A search was made among 8 crystals of space group Fm-3m for a mean nearest-neighbour distance of 2.851 Å, within 0.030 Å, with each candidate calculated in turn using PET-OMat-S in UPET.

The table below gives the known mean atomic mass of each candidate.

```
candidate  mean atomic mass (u)
TiTa3                    147.68
Sr2FeSeO6                 40.61
Ba2ZnOsO6                 62.63
FeNi3                     57.98
Sr2VCrO6                  37.42
Ir7Sb                    183.41
Cd7Ag                    111.84
Cs2PtCl6                  74.84
```

For crystals of space group Fm-3m, previous results indicated that the mean atomic mass and the mean nearest-neighbour distance mostly rose together, those with a higher mean atomic mass having a larger mean nearest-neighbour distance. This informed the selection.

The first candidate was Sr2FeSeO6, whose mean nearest-neighbour distance came out as 2.054 Å. The value lay below the target, so the search moved to a higher mean atomic mass. For TiTa3, with 147.68 u, the calculation gave 2.858 Å. This crystal matched the target of 2.851 Å, and the search ended after two runs.